# Reaching a target band gap in Li2TaNbO6 (R-3) by adjusting the biaxial strain in the (0001) plane

This section asks what biaxial strain in the (0001) plane brings the band gap of Li2TaNbO6 (R-3) to 2.627 eV. A tolerance of 0.007 eV applies, and the calculations use PBEsol in Quantum ESPRESSO 7.5. The geometries used here come from an earlier relaxation with PBE. No settings other than 0, +1.2, +2.4 and +3.6 % can be run.

Starting at +2.4 %, the calculation returns 2.686 eV. The result lies above the target. A single run gives no direction, so the next run is at 0 %. This yields 2.765 eV. A straight line through the last two runs reaches the target at about +4.2 %. The nearest available setting is +3.6 %, which gives 2.627 eV. With this value the target is reached within the tolerance. The search is complete.